The aim is to establish, by PBEsol calculations in VASP, the biaxial strain in the (001) plane at which the in-plane stress of Hf2Ti3N5 (Immm) equals -9.52 GPa to within 0.90 GPa. Calculations can only be run at the following settings: -1.6, -0.8, +0.8 and +1.6 %.

We began at +0.8 %, which gives 4.41 GPa. The result stands too high, and more stretching needs more tensile stress. On that basis -0.8 % is chosen next and gives -4.75 GPa. The last two runs, joined by a straight line, point to about -1.63 %. The run at -1.6 %, the nearest available, gives -9.91 GPa. That lies within tolerance, and no further runs are needed.